Identification of a crystal with the required Debye temperature among crystals of two elements

Which of 10 crystals of two elements has a Debye temperature of 133.02 K, within 30.00 K? Candidates are calculated one after another with rev-vdW-DF2 in CP2K. For each candidate, the mean nearest-neighbour distance from previous calculations is shown in the table below.

```
candidate,structure,mean nearest-neighbour distance (Å)
ZnSe,zinc blende,2.481
Pd3Pb,Cu3Au type,2.909
ZnTe,zinc blende,2.677
ZrZn,CsCl type,2.879
CsF,rock salt,3.023
InIr3,Cu3Au type,2.810
CdS,rock salt,2.754
Rb2Te,antifluorite,3.690
Si3N4,I-43d,1.755
NbB2,P6/mmm,2.009
```

For crystals of two elements, earlier calculations indicate that the Debye temperature is mostly lower where the mean nearest-neighbour distance is larger. Candidates are selected with this in mind.

A Debye temperature of 261.20 K is obtained for ZnSe, the first candidate. The result is too high. ZnTe, whose mean nearest-neighbour distance is larger at 2.677 Å, follows and gives 210.57 K. A straight line through the last two points meets the target at a mean nearest-neighbour distance of about 2.977 Å. The nearest remaining crystal is CsF (3.023 Å), which gives 176.92 K. From a straight line through the two latest results, a mean nearest-neighbour distance of about 3.474 Å is expected. Of the remaining crystals, Rb2Te (3.690 Å) is nearest, giving 119.95 K. This crystal is therefore the one that was sought, and the search ends.